Tuning MgZn2SnO4 (P-42m) to a set density through the pressure

Target: a density of 5.48 g/cm³ for MgZn2SnO4 (P-42m), within 0.03 g/cm³. The pressure is varied. Runs use MACE-MPA-0+D3(BJ) in MACE 0.3.16. Runs are available only at 0, 4, 8 and 12 GPa.

Run 1 at 0 GPa gives 5.13 g/cm³. The value so far is too low. Since pressure raises the density, the next setting is 8 GPa. It gives 5.49 g/cm³.

That is close enough to 5.48 g/cm³. Search done after two runs. For exactly 5.48 g/cm³, interpolation between runs gives about 7.78 GPa.